## Finding a target density within crystals that contain cadmium

Which of 11 crystals that contain cadmium has a density of 5.8 g/cm³, within 0.1 g/cm³? The density is calculated for one candidate at a time with PET-OMAD-S+D3(BJ) in UPET 0.3.1. As a guide, the known values of the mean atomic mass are listed below for each candidate.

| candidate | structure | mean atomic mass (u) |
|---|---|---|
| ZnCdSeS | Pm | 72.2 |
| Cd5SeS4 | R3m | 76.9 |
| CdS | zinc blende | 72.2 |
| Cd3SeS2 | Imm2 | 80.1 |
| NaInCd2Se4 | I-42m | 84.8 |
| MgZn2CdTe4 | Pm | 97.2 |
| CdSnO3 | R-3 | 55.8 |
| CdTe | zinc blende | 120.0 |
| CsCdCl3 | cubic perovskite | 70.3 |
| Cd2TeSe | P3m1 | 107.8 |
| MgZn2CdS4 | Pm | 49.5 |

Earlier results for crystals that contain cadmium show a tendency for the density to be higher when the mean atomic mass is higher. This is used to guide the selection.

The first candidate is MgZn2CdS4, with a density of 4.0 g/cm³. With the result below the target, we continue with MgZn2CdTe4, whose mean atomic mass is higher at 97.2 u. It gives 5.4 g/cm³. A straight line through the last two results puts the target at a mean atomic mass of about 110.8 u. Of the crystals left, Cd2TeSe comes nearest, with 107.8 u, and gives 6.0 g/cm³. The search ends here without a match for the target of 5.8 g/cm³. The results obtained so far, read alongside the guiding rule, indicate that the wanted crystal should have a mean atomic mass between 97.2 u and 107.8 u. No candidate that remains untried has a mean atomic mass in this interval. Of the crystals computed, Cd2TeSe came closest, with a value of 6.0 g/cm³.